A target maximum zone-centre phonon frequency without LO shift in crystals that contain manganese

Out of 13 crystals that contain manganese, we want the one with a maximum zone-centre phonon frequency without LO shift of 252.1 cm⁻¹, give or take 7.0 cm⁻¹. Each candidate gets its own PBEsol run in VASP.

Each candidate has a known volume per atom from earlier calculations. They are listed below.

```
candidate,structure,volume per atom (Å³)
MnAg,CsCl type,15.8
MnCu3,Cu3Au type,12.0
MnFeNi6,P4/mmm,10.7
MnCdTeSe,R3m,29.0
MnCu2Sb,Heusler,14.8
MnZn3,Cu3Au type,13.0
MnW2Si,Heusler,13.6
MnNiPtGe,F-43m,13.3
MnPd2Ge,Heusler,14.3
MnAl2Ni3,P4/mmm,11.8
Mn2SO,P2_1/m,13.2
MnPb,CsCl type,20.7
MnFeCo,I4mm,10.9
```

For crystals that contain manganese, a larger volume per atom mostly goes with a lower maximum zone-centre phonon frequency without LO shift. That is what earlier results show. So it guides our choice.

Let's begin with MnPb. We get 124.5 cm⁻¹.

Too low. So next we want a smaller volume per atom. That's MnZn3, at 13.0 Å³. It gives 245.8 cm⁻¹.

So this is the crystal we were looking for.